We look for the biaxial strain in the (11-20) plane that brings the strain normal to the plane of BaCd2P2 (P-3m1) to 0.94 %, to within 0.20 %, calculating with PBEsol in GPAW 26.7.0. The settings available for the runs were -3, -1.5, +1.5 and +3 %, and no others.

The search begins at +3 %, with a result of −1.63 %. The value so far is too low. Since a crystal that is stretched in a plane usually gets thinner across it, the next setting should lie on the side that corrects this, so we try +1.5 %, which gives −0.85 %.

A straight line through the last two runs reaches the target at about −1.9 %. The nearest available setting is −1.5 %, which gives 0.92 %. Since the result now agrees with the target within the tolerance, no further runs are needed.